## FeB4 (Pnnm): volume per atom against biaxial strain in the (100) plane

Target: volume per atom of FeB4 (Pnnm) at 6.914 Å³ ± 0.009 Å³. Variable: biaxial strain in the (100) plane. Method PBEsol, program VASP 6.6.1. Runs are available only at -2.4, -1.6, -0.8 and 0 %.

First run at 0 % gives 7.037 Å³.
Because stretching a crystal usually gives it more volume, a value that is too high calls for a step toward -1.6 %. Run at -1.6 %: 6.910 Å³.
The result is close enough to 6.914 Å³. Search ends.